The task here is to find the biaxial strain in the (0001) plane at which the mean nearest-neighbour distance of Ga6AsP2N3 (P3m1) comes to 2.0810 Å, within 0.0010 Å. We answer it by calculation with r2SCAN in VASP. For this question the available settings are -2.4, -1.2, 0, +1.2 and +2.4 %, and the answer must be drawn from among them.

A first calculation at -2.4 % yields 2.0742 Å.

The value so far is too low. Since stretching a crystal usually moves its atoms apart, the next setting lies on the side that corrects this, and it is 0 %. It gives 2.0879 Å.

A straight line through the last two points meets the target at about -1.2 %. The nearest available setting, -1.2 %, yields 2.0810 Å.

With this result inside the tolerance, the search is complete. It took three runs.